## Share of Te replaced by Se as a control parameter for the density of Te (P3_121)

The aim here is to find the share of Te replaced by Se at which the density of Te (P3_121) equals 6.116 g/cm³ to within 0.080 g/cm³. The calculations use PBE as implemented in GPAW. Calculations are available only at 0, 33.3, 66.7, 83.3 and 100 %.

At 33.3 %, the starting point, the value is 5.850 g/cm³. Since the result is too low and its dependence on the setting is not yet known, a second run follows at 83.3 %. It yields 4.910 g/cm³. Since the step took the result further from the target, the next run goes the opposite way, to 0 %. The result is 6.136 g/cm³. The value falls within the tolerance, which ends the search after three runs. By interpolation between the runs, the setting for exactly 6.116 g/cm³ is about 2.3 %.